Finding a target formation energy among crystals that contain titanium

The aim is to find, among 13 crystals that contain titanium, one with a formation energy of −1.5692 eV/atom, within 0.0700 eV/atom. Candidates are calculated one by one with PBEsol in the unnamed plane-wave code. The table lists the volume per atom of every candidate, taken from earlier calculations.

```
candidate           volume per atom (Å³)
TiTaMo4 (Cmmm)                     15.66
Ti4SiC3 (P6_3/mmc)                 11.29
TiCu2Mo (P4mm)                     13.64
Ti3Au (Cu3Au type)                 16.23
TiSb2 (I4/mcm)                     20.96
ZrTi2VN4 (C2/m)                     9.79
SrCaTi2O6 (P4/mmm)                 11.56
TiAlN2 (P-4m2)                     11.26
Ti5Al2C3 (R-3m)                    12.91
TiNiPd2Si4 (Pm)                    14.11
TiMoSiC3 (P3m1)                    11.91
TiGaAgRu (I-4m2)                   14.75
TiTaNb2C4 (P3m1)                   12.41
```

For crystals that contain titanium, previous results link a larger volume per atom to a higher formation energy in most cases, which informs the next choice.

1. Starting with Ti4SiC3 gives a formation energy of −0.9328 eV/atom.
2. This is too high, so the next candidate has a smaller volume per atom: ZrTi2VN4, with 9.79 Å³. It gives −1.6926 eV/atom.
3. The straight line through the last two results reaches the target at a volume per atom of about 10.03 Å³, and TiAlN2 (11.26 Å³) is closest among those left. It gives −1.2853 eV/atom.

After three runs, no match was found. The results so far and the rule that guided the search place the wanted volume per atom between 9.79 Å³ and 11.26 Å³, and no untried candidate falls in that range. The closest result was that of ZrTi2VN4, at −1.6926 eV/atom.